Goal: among 12 crystals of three elements, find one with an effective hole mass of 1.73 mₑ within 0.06 mₑ. The effective hole mass is computed with r2SCAN in VASP for one candidate after another.

The table below lists the minimum direct gap of each candidate from earlier calculations.

| candidate | structure | minimum direct gap (eV) |
|---|---|---|
| Tl3BiSe3 | R3m | 1.226 |
| LiTaO3 | R-3c | 3.799 |
| NaBrO3 | R3m | 3.877 |
| LiAsSe2 | R3m | 1.421 |
| GaCuS2 | I-42d | 1.256 |
| LiPbBr3 | cubic perovskite | 1.998 |
| Zn5SnTe6 | P3m1 | 1.108 |
| Al2SbAs | P-4m2 | 1.052 |
| LuSbO3 | R-3 | 3.679 |
| HfSnO4 | P-4m2 | 2.743 |
| YIn4N5 | I4/m | 1.230 |
| TiIrAs | half-Heusler | 1.123 |

I picked the candidate using earlier results for crystals of three elements, where the effective hole mass is mostly larger when the minimum direct gap is larger.

The first candidate is Al2SbAs, with an effective hole mass of 0.22 mₑ. Since the result is below the target, I picked a crystal with a larger minimum direct gap: HfSnO4, at 2.743 eV. It gives 1.69 mₑ. The result meets the target value 1.73 mₑ, so this is the crystal I was looking for.